For Zn3HgS4 (Cm), the thickness of a film with (010) faces is sought that brings the ionisation energy to 5.914 eV, within 0.010 eV, using PBEsol calculations in VASP. Only the settings 3.9, 5.8, 7.7 and 9.6 Å can be computed.

The first run, at 5.8 Å, gives 6.058 eV. Above the target, and with one run the way to go is unclear. The run at 7.7 Å gives 6.037 eV. That moved toward the target but fell short, so the search continues to 9.6 Å, which gives 5.917 eV. The result lies close enough to 5.914 eV, within the tolerance, and the search is complete.